We search 12 crystals of space group P-4m2 for one with a maximum zone-centre phonon frequency without LO shift of 257.7 cm⁻¹. A deviation of up to 20.0 cm⁻¹ is accepted. Each candidate is calculated in turn with PET-OMat-S in UPET 0.3.1. The following table lists the volume per atom of the candidates. Each value is taken from earlier calculations.

```
candidate    volume per atom (Å³)
AlPN2                        10.9
Sr3Zr3In2C2                  24.1
MgCdTe2                      35.4
La2CuRhSb4                   25.4
MnHgS2                       24.3
LuMgZn3In3                   20.8
Sc2Co3Ru3C2                  12.4
HgSnS2                       30.7
CuInS2                       21.7
In2Co3Ni3C2                  11.4
Si14GePb                     21.6
Y2FeRuSi2                    18.5
```

For crystals of space group P-4m2, earlier results link volume per atom and maximum zone-centre phonon frequency without LO shift. When the volume per atom is larger, the maximum zone-centre phonon frequency without LO shift is mostly lower. This guides the search.

The search begins with Si14GePb, which gives 481.4 cm⁻¹. The result is too high. The search moves to a larger volume per atom. The next candidate is HgSnS2, at 30.7 Å³. It yields 208.5 cm⁻¹. This is below the target. A smaller volume per atom should help. La2CuRhSb4 has a volume per atom of 25.4 Å³, and its result is 183.0 cm⁻¹. Against the rule of thumb, La2CuRhSb4 moved the value away from the target. The volume per atom is therefore not the only thing that matters. The search proceeds. Since the result is too low, the next candidate has a smaller volume per atom. It is CuInS2, whose volume per atom is 21.7 Å³. The calculation gives 289.0 cm⁻¹. The last two results define a straight line. That line reaches the target at a volume per atom of about 22.8 Å³. Of the candidates left, Sr3Zr3In2C2 is nearest (24.1 Å³). It yields 539.2 cm⁻¹. The result for Sr3Zr3In2C2 is further from the target than before. This runs against the rule of thumb. Other factors besides the volume per atom play a part. The search continues. Since the result is too high, the next candidate has a larger volume per atom. It is MnHgS2, whose volume per atom is 24.3 Å³. The calculation gives 268.9 cm⁻¹. The value meets the target of 257.7 cm⁻¹. The search ends with this crystal.